### Searching among crystals that contain titanium for a crystal with a prescribed density

In this protocol the density of 13 crystals that contain titanium is calculated one crystal after the other with rSCAN in VASP 6.6.1 until one of them reaches 8.6 g/cm³ within 0.2 g/cm³.

The following table lists the mean atomic mass of each candidate, which is already known.

```
candidate   structure  mean atomic mass (u)
Ti3AlC          Pm-3m                  36.5
TiO2         P4_2/mnm                  26.6
Ba2ZrTiO6        P4mm                  51.0
TiAlCo2        P4/mmm                  48.2
TiMo             Cmmm                  71.9
ZrTi        CsCl type                  69.5
HfTiO4           Pmmm                  48.4
Ti3GeSnC3      P4/mmm                  46.4
Ti4CN           I-4m2                  36.2
TiTa3C4         Pm-3m                  79.8
NaLaTi2Se6       Amm2                  73.1
Sr2TiNbO6      P4/mmm                  41.2
TiTa3Si4        Pm-3m                  87.9
```

For crystals that contain titanium, earlier results indicate that a higher mean atomic mass mostly comes with a higher density, so the next candidate is picked accordingly.

As the first candidate we take Ba2ZrTiO6. Its density comes out at 6.1 g/cm³. Since the result lies below the target, we turn to a crystal with a higher mean atomic mass, namely TiMo at 71.9 u. It gives 7.6 g/cm³. The straight line through the last two results hits the target near 85.8 u in mean atomic mass. Of the crystals left, TiTa3Si4 is nearest, with 87.9 u. It comes out at 8.7 g/cm³. This crystal thus meets the target within the tolerance, which concludes the search after three runs.